This search seeks the thickness of a film with (11-20) faces for which Al2SbAs (R3m) has an ionisation energy of 4.895 eV, with a tolerance of 0.007 eV. Each run is a PBEsol calculation performed in PySCF 2.15.1. All structures were first relaxed using PBE, and the present calculations were performed on these relaxed structures. Calculations are available only at the following settings: 6.3, 8.5, 10.6 and 12.7 Å.

A first calculation is made at 8.5 Å and returns 4.982 eV.

The result lies above the target. To establish which way to proceed, the calculation is repeated at 6.3 Å, with the result 4.998 eV.

As the value moved away from the target, the setting is changed in the opposite direction, to 12.7 Å. This yields 4.867 eV.

The target is bracketed by the runs at 8.5 Å and 12.7 Å. A run at 10.6 Å, between these settings, returns 4.892 eV.

The target is reached at 10.6 Å, where the calculated value is 4.892 eV.